The goal was to identify which of 13 crystals of three elements has a formation energy of -0.691 eV/atom to within 0.100 eV/atom. For this purpose, the formation energy was calculated with PBEsol in SIESTA 5.4.2, one candidate after another. For all candidates, the mean atomic mass is available in advance and is summarized below.

```
candidate         mean atomic mass (u)
NiPdGe2 (P2_1/m)                    78
HfTi3O8 (C2/m)                      38
Y3PbS4 (Pm-3m)                      75
ZrSn2O (Cmmm)                       86
Au4TeSe5 (I4/m)                    131
CaHfFe4 (F-43m)                     74
ScBiO3 (R3m)                        60
Mg3Cd2O5 (Immm)                     38
KNbO3 (R3m)                         36
Si2GeN4 (P2_1/m)                    26
Ti2SiC (Pmc2_1)                     34
HfNb2Si3 (Cmmm)                     75
Pb3Te2Se (C2/c)                    159
```

The choice of candidates was guided by earlier results for crystals of three elements, in which a higher mean atomic mass mostly goes together with a higher formation energy.

The search started with HfTi3O8, whose formation energy comes out as -3.398 eV/atom.

The value falls short of the target, and we therefore selected Pb3Te2Se, whose mean atomic mass of 159 u is higher. Its calculation gives -0.453 eV/atom.

This is above the target, so we turned to a crystal with a lower mean atomic mass, namely Au4TeSe5 (131 u), which gives 0.093 eV/atom.

The result for Au4TeSe5 did not follow the expected trend and moved away from the target, a reminder that the mean atomic mass is not all that matters. The search went on from there. As the value lies above the target, the search continued with ZrSn2O, which has a lower mean atomic mass of 86 u and gives -0.726 eV/atom.

With agreement within the tolerance, this crystal is the one sought, found after four runs.